**Determination of the share of Si replaced by Ge that yields a prescribed bulk modulus in WSi2 (I4/mmm)**

For WSi2 (I4/mmm), the share of Si replaced by Ge giving a bulk modulus of 231.5 GPa within 2.0 GPa is searched for, using PBEsol as implemented in the unnamed code. The settings considered here are restricted to 0, 25, 50, 75 and 100 %.

An initial run is made at 50 % and results in 211.0 GPa. As the value lies below the target and one run alone does not indicate the trend, 75 % is tried next, giving 201.3 GPa. The last step went in the wrong direction, so 25 %, on the other side, is tried next. It gives 222.0 GPa. A linear estimate from the last two runs places the target near 2 %. The closest setting available is 0 %, and it yields 232.8 GPa. With this value, the target of 231.5 GPa is met within the tolerance, so the search was ended after four runs.